**Tuning the volume per atom of Ni4Si3Ge (Pm) by share of Ni replaced by Pd**

This search determines the share of Ni replaced by Pd that brings the volume per atom of Ni4Si3Ge (Pm) to 12.886 Å³, within 0.100 Å³. Calculations use PBEsol and are performed in the unnamed code. Runs are available only at the following settings: 0, 25, 50, 75 and 100 %.

At 75 %, the calculated value is 14.208 Å³. This is above the target. One run does not show in which direction to move, so a second run is made at 25 %. It gives 12.842 Å³. This meets the target within the tolerance, which concludes the search.